The search concerned NaYBi6 (P4/mmm): at which biaxial strain in the (001) plane would its volume per atom be 29.07 Å³, within 0.03 Å³? It was carried out with PBEsol in VASP. Only the settings -3, -2, -1 and 0 % were open to calculation.

Starting at -2 %, the calculation gave 28.66 Å³.

Because stretching a crystal usually gives it more volume, and the value up to this point was too low, 0 % was taken as the next setting. It yielded 29.05 Å³.

Since the value was within the tolerance, the search concluded, having required two runs in all.